A search by Debye temperature among crystals of space group P-3m1

Among 15 crystals of space group P-3m1, we look for one that reaches a Debye temperature of 283 K, within 20 K, calculating each candidate with r2SCAN in the unnamed plane-wave code.

Earlier calculations give the mean nearest-neighbour distance of each candidate, as the following table lists.

| candidate | mean nearest-neighbour distance (Å) |
|---|---|
| AlCu2Ag | 2.59 |
| Zr4Al2CN | 2.46 |
| InAg2Au | 2.89 |
| Pb3SeS2 | 3.01 |
| Ge3SeS2 | 2.72 |
| Sc5InN6 | 2.25 |
| BaSrLi2Bi2 | 3.10 |
| HfTi2C3 | 2.21 |
| Y2O3 | 2.27 |
| Sn3SeS2 | 2.93 |
| TaNb2C3 | 2.23 |
| KTiS2 | 2.65 |
| Nb4Si2CN | 2.31 |
| Ru2W | 2.60 |
| LaMg2Ge2 | 2.82 |

Earlier results for crystals of space group P-3m1 show that those with a larger mean nearest-neighbour distance mostly have a lower Debye temperature, and this guides the choice of the next candidate. A first calculation for Zr4Al2CN yields 544 K. The result lies above the target. We therefore turn to InAg2Au, whose mean nearest-neighbour distance of 2.89 Å is larger, and obtain 142 K. A linear estimate from the last two results points to a mean nearest-neighbour distance near 2.74 Å. The closest remaining candidate is Ge3SeS2 (2.72 Å), which yields 389 K. From a straight line through the last two results, the target corresponds to a mean nearest-neighbour distance of about 2.79 Å. Of the crystals left, LaMg2Ge2 (2.82 Å) fits best and returns 291 K. This value meets the target of 283 K, so the search has found its crystal.